**Search over biaxial strain in the (001) plane for a wanted density of YS (rock salt)**

Calculations with rev-vdW-DF2 in CP2K 2026.2 were used to find the biaxial strain in the (001) plane at which YS (rock salt) has a density of 4.686 g/cm³, within 0.010 g/cm³. Runs can only be carried out at the following settings: -1.6, -0.8, 0, +0.8 and +1.6 %.

The first run, at -0.8 %, gave 4.890 g/cm³. The run so far gave a value that is too high, and stretching a crystal usually lowers its density. This points towards 0 %, which was run next and gave 4.819 g/cm³. The last two runs, joined by a straight line, reach the target at about +1.50 %. The run at +1.6 %, the nearest available setting, gave 4.683 g/cm³. This lies within the tolerance, and the search was stopped after three runs.